This report tracks a search among 10 crystals that contain germanium for a minimum direct gap of 0.40 eV within 0.10 eV, using rSCAN in VASP, one candidate per run. The structures used here had been relaxed with PBEsol.

For guidance, the table gives the mean atomic mass of every candidate, already known.

| candidate | structure | mean atomic mass (u) |
|---|---|---|
| Ru2SiGe | P2_1 | 76 |
| Ge3Sn3N8 | P-6 | 49 |
| Si2GeO6 | C2 | 25 |
| ZnGeN2 | Pna2_1 | 42 |
| GeO2 | P4_12_12 | 35 |
| SiGe3O8 | P2/m | 31 |
| Sc2ZnGeO6 | P-6m2 | 32 |
| GeO2 | P3_221 | 35 |
| Ge4SnTe3Se2 | Cm | 95 |
| SiGe | R3m | 50 |

Earlier results show that for crystals that contain germanium the mean atomic mass and the minimum direct gap mostly move in opposite directions: a higher mean atomic mass, a smaller minimum direct gap. The choice follows this rule.

ZnGeN2 comes first and gives 2.34 eV.

Above target. The next candidate, Ru2SiGe, has a higher mean atomic mass of 76 u and gives 0.36 eV.

The target of 0.40 eV is met, and the search ends with this crystal.